## The band gap of Ag3AsSe3 (R3c) as a function of biaxial strain in the (0001) plane, with a search for a target value

Here I determine, with PBEsol calculations in VASP, the biaxial strain in the (0001) plane at which Ag3AsSe3 (R3c) has a band gap of 0.436 eV within 0.007 eV. The available settings are 0, +0.5, +1 and +1.5 %, and I have no runs between them.

I start at +1.5 %, which gives 0.545 eV.

At the extreme setting used first, the computed value is too high. The remaining settings lie on a single side, and +0.5 % is taken next. It gives 0.439 eV.

That is close enough to the target of 0.436 eV, and the search ends here.